For TaP (NiAs type), the pressure was sought at which the volume per atom equals 15.240 Å³ to within 0.030 Å³, using SIESTA 5.4.2 with PBEsol. Only the settings 0, 2.5, 5 and 7.5 GPa can be used for the runs.

At 0 GPa, the first calculation yielded 15.408 Å³. It is known that pressure lowers the volume per atom. Because the current value is too high, 2.5 GPa was chosen next, and it yielded 15.234 Å³. The required value of 15.240 Å³ is reproduced within the tolerance. No further settings were tried. Interpolation between the runs indicates that exactly 15.240 Å³ would be reached at about 2.41 GPa.